**Search over pressure for a target density of GaInN2 (P4/mmm)**

For GaInN2 (P4/mmm), the pressure is varied until the density is within 0.03 g/cm³ of 8.11 g/cm³. All runs use PBEsol in CP2K. The data set contains runs at 0, 5, 10 and 20 GPa and at no other settings.

The search starts at 5 GPa, which gives 7.92 g/cm³. Value so far: too low. Physically, pressure raises the density. The search therefore moves to 20 GPa, with the result 8.43 g/cm³.

Fitting a straight line to the last two results puts the target near 10.6 GPa. The run at 10 GPa, the closest available setting, gives 8.10 g/cm³. This value meets the target within the tolerance, and the search is finished after three runs.